Determination of the biaxial strain in the (001) plane at which NaIO4 (I4_1/a) attains a target static permittivity

Target: a static permittivity of 9.0 (tolerance 0.1) for NaIO4 (I4_1/a), adjusted through the biaxial strain in the (001) plane. Method: PBE, VASP. Calculations are available only at -3, -1.5, 0, +1.5 and +3 %.

At 0 %, the first calculation yields 9.3.
Since the result exceeds the target and one run does not indicate the direction, a second calculation was made at -1.5 %. It yields 9.0.
The deviation from the target of 9.0 is within the tolerance, and the search ends after two runs.